At which share of Te replaced by S does the mean nearest-neighbour distance of ZrTeSe (single layer) come to 2.6471 Å, within 0.0080 Å? Calculations with MACE-MPA-0 in MACE are used to answer this. Only the following settings can be computed: 0, 25, 50, 75 and 100 %.

The initial run is at 0 %. It gives 2.7784 Å. The first run used the setting at one end of the range. Its value was too high. Only settings on one side are left, so 25 % is next. It gives 2.7151 Å. Fitting a straight line to the last two results puts the target near 52 %. The run is made at 50 %, the nearest available setting, giving 2.6768 Å. The linear estimate from the last two runs is about 69 %. The closest setting that can be run is 75 %, and it gives 2.6521 Å. This run is within the tolerance. No further settings are tried.

For reference, all runs are tabulated below in the order of execution.

\begin{tabular}{lr}
\hline
share replaced (\%) & mean nearest-neighbour distance (Å) \\
\hline
0 & 2.7784 \\
25 & 2.7151 \\
50 & 2.6768 \\
75 & 2.6521 \\
\hline
\end{tabular}